Suppose we need Si3Sn (P3m1) with a density of 3.5 g/cm³, within 0.1 g/cm³. Which share of Si replaced by Ge achieves this? Calculations with GFN1-xTB in tblite will tell. Calculations are available only at the following settings: 0, 33.3, 66.7 and 100 %.

To start, we try 66.7 %, which gives 4.8 g/cm³. The value is too high, but one result does not show the direction. A second run at 33.3 % gives 4.1 g/cm³. From a linear estimate based on the last two results, the target lies near 5 %. At 0 %, the closest setting, the result is 3.5 g/cm³. This is within the tolerance, so the search ends.